For AlSiCN (P3m1), we look for the share of Al replaced by In that gives a lattice parameter c of 5.467 Å, to within 0.020 Å. Each run is a PBEsol calculation in Quantum ESPRESSO. Only the settings 0, 33.3, 66.7 and 100 % are open to calculation, and no values in between can be tried.

Starting at 33.3 %, we find 5.165 Å.

Too low, then. One point says nothing about direction, so we add a run at 100 % and obtain 5.476 Å.

This result lies within the tolerance, which completes the search.

For exactly 5.467 Å, interpolation between the runs suggests a setting of about 98.1 %.